**Search among crystals that contain lutetium for a given minimum direct gap**

The question is which of 12 crystals that contain lutetium reaches a minimum direct gap of 1.376 eV, with a tolerance of 0.200 eV. Candidates are calculated individually with r2SCAN in VASP 6.6.1. Before the present calculations, each structure was relaxed with PBEsol.

For each candidate, the mean atomic mass is available in advance:

<table>
<tr><th>candidate</th><th>mean atomic mass (u)</th></tr>
<tr><td>LaLuAl2O6 (Fm-3m)</td><td>46.4</td></tr>
<tr><td>LuYAl2O6 (P4/mmm)</td><td>41.4</td></tr>
<tr><td>LuNbO4 (I4_1/amd)</td><td>55.3</td></tr>
<tr><td>Lu2AsN (P3m1)</td><td>109.7</td></tr>
<tr><td>RbLuSe2 (R-3m)</td><td>104.6</td></tr>
<tr><td>LuNbSi2O8 (I-4m2)</td><td>37.7</td></tr>
<tr><td>LuYO3 (P-3m1)</td><td>62.4</td></tr>
<tr><td>LuScSi2O7 (C2)</td><td>35.3</td></tr>
<tr><td>LuScInN3 (I4mm)</td><td>62.8</td></tr>
<tr><td>Lu3TaO7 (C222_1)</td><td>74.4</td></tr>
<tr><td>LaLu2YO6 (P4/mmm)</td><td>67.4</td></tr>
<tr><td>LuCuBrN (P3m1)</td><td>83.1</td></tr>
</table>

The candidates are crystals that contain lutetium. For such crystals that contain lutetium, earlier results link a higher mean atomic mass with a smaller minimum direct gap in most cases. The choice relies on this link.

The first candidate is LuNbSi2O8, with a minimum direct gap of 3.406 eV. The result is too high, so the next candidate has a higher mean atomic mass: Lu3TaO7, at 74.4 u. It gives 3.860 eV. The value for Lu3TaO7 went the wrong way, which shows that mean atomic mass does not fully determine the result. The search continues. To bring the value down, Lu2AsN is calculated next, with a higher mean atomic mass of 109.7 u. It yields 1.331 eV. This is within the tolerance. The search ends after three runs with this crystal.